This entry follows a search among 12 crystals that contain nitrogen for an effective electron mass of 0.28 mₑ, to within 0.02 mₑ. Each candidate was calculated in turn with r2SCAN in VASP.

The minimum direct gap of each candidate is known from earlier calculations and listed below.

\begin{tabular}{lrr}
\hline
candidate & structure & minimum direct gap (eV) \\
\hline
YGa2InN4 & I-4 & 1.917 \\
YAlIn2N4 & I-4m2 & 0.641 \\
In3BN4 & P3m1 & 0.404 \\
Si5GeN8 & R-3m & 3.030 \\
RbTaN2 & R-3m & 2.098 \\
ZrPN3 & Amm2 & 0.966 \\
In5BN6 & P31m & 0.432 \\
CaMgNF & I-4m2 & 1.487 \\
Hf5GeN8 & R-3m & 1.257 \\
YIn2N3 & C2/c & 1.482 \\
Y5GaN6 & P-6m2 & 1.375 \\
Y2Sc3Al3N8 & Cm & 1.623 \\
\hline
\end{tabular}

For crystals that contain nitrogen, previous calculations suggest a simple rule: where the minimum direct gap is larger, the effective electron mass is mostly larger. The next candidate is picked accordingly. A first calculation for Si5GeN8 yields an effective electron mass of 0.33 mₑ. That is too high, so a crystal with a smaller minimum direct gap comes next: RbTaN2, with a minimum direct gap of 2.098 eV. It gives 0.47 mₑ. With RbTaN2 the value went the wrong way, contrary to the rule of thumb. Clearly the minimum direct gap does not decide everything, and the search goes on. Since the value is too high, the next candidate should have a smaller minimum direct gap. That is Hf5GeN8, at 1.257 eV, and it yields 0.29 mₑ. The search is finished: this is the crystal that was sought, found after three runs.